The question considered here is at which pressure the mean nearest-neighbour distance of MgPbTeSe (P3m1) reaches 2.73 Å, to within 0.01 Å. It is answered by calculations with WC in GPAW. The available settings are restricted to 0, 1.5, 3 and 4.5 GPa, and no intermediate values can be computed.

The initial run is made at 0 GPa. It gives 2.76 Å. The next run uses 3 GPa and gives 2.70 Å. This setting was chosen because the value so far was too high, and pressure usually brings the atoms closer together.

A straight line through the last two runs reaches the target at about 1.5 GPa. The nearest available setting is 1.5 GPa, which gives 2.73 Å. The deviation from the target is within the tolerance, and the search ends here.